The aim is to find which of 15 crystals of space group P4/mmm that contain iridium has a linear thermal expansion coefficient at 300 K of 9.8 ×10⁻⁶/K, to within 0.3 ×10⁻⁶/K. The linear thermal expansion coefficient at 300 K is calculated for one candidate at a time with PET-OMAD-S in UPET. Earlier calculations give the following values of shear modulus for the candidates.

```
candidate  shear modulus (GPa)
NbRhIr2                  174.3
ScAlIr2                  101.6
Al2CuIr                   72.0
NiIrSi4                   52.4
NbAlIr2                  116.6
TaCo2Ir                  159.4
AgIr3                    129.6
IrRu                     255.1
CuIr                      82.1
PdIr                     126.8
RhIr                     216.7
PtIr                     143.4
AlCuIr2                  100.1
TaRh2Ir                  171.5
Al2RhIr                  107.3
```

The choice is guided by earlier results for crystals of space group P4/mmm that contain iridium, in which a higher shear modulus usually accompanies a smaller linear thermal expansion coefficient at 300 K.

First to be calculated is TaRh2Ir, with a linear thermal expansion coefficient at 300 K of 7.5 ×10⁻⁶/K. The value falls short of the target, so the next candidate should have a lower shear modulus. NbAlIr2, at 116.6 GPa, gives 8.1 ×10⁻⁶/K. Since the result is below the target, Al2CuIr is chosen next for its lower shear modulus of 72.0 GPa. Its result is 12.8 ×10⁻⁶/K. Linear estimate from the last two results: shear modulus about 100.5 GPa. Closest remaining candidate: AlCuIr2, at 100.1 GPa. Result: 9.7 ×10⁻⁶/K. This is the crystal that was sought, and the search ends here.